## Pressure as a route to a target lattice parameter a in Ta5NbN6 (Cm)

Task: find the pressure that gives Ta5NbN6 (Cm) a lattice parameter a of 10.366 Å, within 0.010 Å. The answer comes from PBE calculations done in CP2K 2026.2. Only 0, 5, 10 and 20 GPa are possible as settings for the runs.

Starting at 0 GPa, the calculation gives 10.431 Å. The current result is too high, and pressure usually shortens the lattice parameters. The search therefore continues with 10 GPa, which gives 10.316 Å. Drawing a straight line through the last two results puts the target near 5.7 GPa. The next run is at 5 GPa, the nearest setting available, and gives 10.371 Å. This is within the tolerance. The search is complete.